## Screening crystals of space group P4mm for a target maximum zone-centre phonon frequency without LO shift

The search covers 12 crystals of space group P4mm and looks for a maximum zone-centre phonon frequency without LO shift of 340 cm⁻¹ within 20 cm⁻¹. Each candidate is calculated in turn with PBEsol in VASP. The mean atomic mass of each candidate is already known:

```
candidate   mean atomic mass (u)
Rb2Cu2TeSe                    84
ScAl2GaN4                     28
W2Si3Ge                       87
K2Cu2TeSe                     69
MnFe2Co                       56
ScVMnCo                       52
CsNa2CuS2                     51
MnFeCoNi                      57
WTeO6                         51
Al3CoNiRu                     50
Na2Cu2TeSe                    63
Li2Cu2TeSe                    58
```

In earlier results on crystals of space group P4mm, mean atomic masses and maximum zone-centre phonon frequencies without LO shift mostly move in opposite directions, a higher mean atomic mass going with a lower maximum zone-centre phonon frequency without LO shift. The search relies on this.

1. Li2Cu2TeSe comes first and gives 315 cm⁻¹.
2. This is too low, so the next candidate has a lower mean atomic mass: MnFe2Co, with 56 u. It gives 305 cm⁻¹.
3. The result for MnFe2Co moved away from the target, against the rule of thumb, so mean atomic mass is not all that counts. The search continues. Next, with a lower mean atomic mass: CsNa2CuS2 (51 u), giving 381 cm⁻¹.
4. The linear estimate from the last two results is a mean atomic mass of about 54 u. The closest candidate left is ScVMnCo, at 52 u, which gives 353 cm⁻¹.

This crystal is the match, found after four runs.